**Finding the biaxial strain in the (001) plane that gives Al2InFe3Co6 (Immm) a chosen volume per atom**

The task is to find the biaxial strain in the (001) plane at which Al2InFe3Co6 (Immm) has a volume per atom of 12.152 Å³, to within 0.040 Å³. The calculations use MACE-MPA-0 in MACE 0.3.16. Only the following settings are available for runs: -3.6, -2.4, -1.2 and 0 %.

We begin at -3.6 % and obtain 11.643 Å³. Because stretching a crystal usually gives it more volume, a result that is too low points toward -2.4 %. Running at -2.4 %, we obtain 11.837 Å³. The linear estimate from the last two runs is about -0.5 %. The nearest setting we can use is 0 %, and it yields 12.220 Å³. We now know the target lies between -2.4 % and 0 %. So we choose -1.2 % and obtain 12.029 Å³. Between -1.2 % and 0 %, which are adjacent settings, the result crosses the target of 12.152 Å³. Neither of them is within the tolerance, however. Of the two, 0 % comes closest with 12.220 Å³. Drawing a straight line between the two results, we would expect the target at about -0.4 %.